Using UPET 0.3.1 with PET-OMat-S, I went through 15 crystals that contain arsenic one at a time to find one with a shear modulus of 42.3 GPa, within 1.0 GPa.

The table lists the mean nearest-neighbour distance of each candidate, known from previous calculations.

<table>
<tr><th>candidate</th><th>mean nearest-neighbour distance (Å)</th></tr>
<tr><td>AlGa3SbAs3 (Pm)</td><td>2.5128</td></tr>
<tr><td>Al4Sb3As (P-43m)</td><td>2.5932</td></tr>
<tr><td>Ga4As3 (R-3m)</td><td>2.6446</td></tr>
<tr><td>AlGa10InSb8As4 (P1)</td><td>2.5873</td></tr>
<tr><td>Al3Ga3As2PN3 (P31m)</td><td>2.0692</td></tr>
<tr><td>GaB3SbAs3 (R3m)</td><td>2.2038</td></tr>
<tr><td>Zn3Ga3Sb2AsS3 (Cm)</td><td>2.4426</td></tr>
<tr><td>Ga5In2Sb5As2 (Cm)</td><td>2.6282</td></tr>
<tr><td>Mg2Hg2Ge3PbAs8 (C2)</td><td>2.5396</td></tr>
<tr><td>BaFeAgAs2 (I-4m2)</td><td>2.7631</td></tr>
<tr><td>Al5GaAs3P3 (Pmm2)</td><td>2.4172</td></tr>
<tr><td>Al3GaB2As5P (Cm)</td><td>2.2418</td></tr>
<tr><td>SrMg2AsP (P3m1)</td><td>2.7517</td></tr>
<tr><td>La2AlCo2As (P4mm)</td><td>2.6334</td></tr>
<tr><td>Al4SbAsP2 (R3m)</td><td>2.4375</td></tr>
</table>

Past results on crystals that contain arsenic point one way. A larger mean nearest-neighbour distance usually comes with a lower shear modulus, and that helps decide what to try.

1. Starting with GaB3SbAs3, the calculated shear modulus is 67.8 GPa.
2. The result is above the target, so the next candidate should have a larger mean nearest-neighbour distance. AlGa10InSb8As4 has 2.5873 Å and comes out at 29.3 GPa.
3. A straight line through the last two results puts the target at a mean nearest-neighbour distance of about 2.4578 Å. Among the remaining candidates, Zn3Ga3Sb2AsS3 comes nearest, at 2.4426 Å. It gives 31.2 GPa.
4. That's too low, so next is a crystal with a smaller mean nearest-neighbour distance: Al5GaAs3P3, at 2.4172 Å. It gives 42.7 GPa.

This result fits, so this crystal is the answer and the search ends.